Among 12 crystals of three elements, we search for one whose effective hole mass equals 0.7 mₑ to within 0.1 mₑ. Each candidate is calculated in turn with PBEsol in VASP.

Earlier calculations provide the band gap for all of the candidates, summarised in the table that follows.

```json
[
  {"candidate": "Al5AsP4 (R3m)", "band gap (eV)": 1.167},
  {"candidate": "ZrSi3O8 (Immm)", "band gap (eV)": 3.098},
  {"candidate": "RbCdP (P4/nmm)", "band gap (eV)": 0.502},
  {"candidate": "ZnTe2O5 (Pbcn)", "band gap (eV)": 2.282},
  {"candidate": "Zn2SO (Cm)", "band gap (eV)": 1.196},
  {"candidate": "HfTiO4 (Pmmm)", "band gap (eV)": 1.885},
  {"candidate": "Zn3BeSe4 (R3m)", "band gap (eV)": 1.648},
  {"candidate": "Al3InP4 (Amm2)", "band gap (eV)": 1.273},
  {"candidate": "MgCdSe2 (I-42d)", "band gap (eV)": 1.488},
  {"candidate": "TiGeO4 (Pmn2_1)", "band gap (eV)": 1.610},
  {"candidate": "GaIn5P6 (P31m)", "band gap (eV)": 0.722},
  {"candidate": "Ga3B2P5 (R3m)", "band gap (eV)": 0.412}
]
```

For crystals of three elements, earlier results indicate that the effective hole mass is mostly larger where the band gap is larger. This relation helps in choosing which candidate to try.

We begin with Zn3BeSe4, for which the calculation gives 0.3 mₑ. That falls short of the target, which points to a larger band gap. The next candidate is ZnTe2O5 (2.282 eV), and it yields 0.7 mₑ. That crystal meets the target within the tolerance, so the search concludes here, having taken two runs.